We want the share of Zr replaced by Ti at which Zr2HfCN2 (I4mm) has a density of 8.81 g/cm³, give or take 0.04 g/cm³. To find it we run PET-OMat-S calculations with UPET 0.3.1. Keep in mind, though, that runs are possible at 0, 25, 50, 75 and 100 % and nowhere in between.

Our opening run at 0 % yields 9.03 g/cm³. The first run lay at the limit of the available settings, and its value is too high. Of the settings left, 25 % is taken next. The result is 8.80 g/cm³. That is close enough, and with two runs made the search is finished. Exactly 8.81 g/cm³ would come at about 23.9 %, interpolating between the runs.